Calculations with PBEsol in GPAW 26.7.0 are used to find the strain along [010] under uniaxial stress that gives GeSn (Imm2) a volume per atom of 28.833 Å³, with a tolerance of 0.030 Å³. Runs are available at -2, -1, 0, +1 and +2 % and at no intermediate or further settings.

The first calculation is done at 0 % and gives 28.566 Å³.
It is known that stretching a crystal usually gives it more volume. With the current value too low, this points to +2 % as the next setting. The run gave 28.832 Å³.
This meets the target: at +2 %, the value is 28.832 Å³.